## Selection of a crystal from crystals of three elements by its band gap

Sought: a crystal among 13 crystals of three elements whose band gap is 4.357 eV, within 0.100 eV. The band gap is obtained with WC in SIESTA 5.4.2, for one candidate at a time. For all candidates, the mean atomic mass is known beforehand. The values are listed below.

```
candidate         mean atomic mass (u)
Ca2SiO4 (I4/mmm)                 24.61
TiWO5 (Pmm2)                     44.53
BaPbBr6 (R-3m)                  102.99
TiNiSi2 (P4/mmm)                 40.68
ZnSiN2 (P3m1)                    30.37
Hf4C3N (Pm-3m)                   95.50
Ti2SnO6 (C222)                   34.49
Al6AsP5 (C222)                   32.64
Ba4SeS7 (P1)                     71.06
ZnPtF6 (R-3)                     46.81
In6AsP5 (C222)                   76.56
TiMo3N4 (P2/m)                   48.97
Ge2SnN4 (R3m)                    45.71
```

Among crystals of three elements, a higher mean atomic mass has mostly been found together with a smaller band gap in earlier results, and the selection was guided accordingly.

TiMo3N4 is calculated first. A band gap of 0.000 eV is obtained. With the result too low, Ca2SiO4 is taken next, as its mean atomic mass of 24.61 u is lower. It gives 4.331 eV. The target of 4.357 eV is matched within the tolerance by this crystal, and the search was closed after two runs.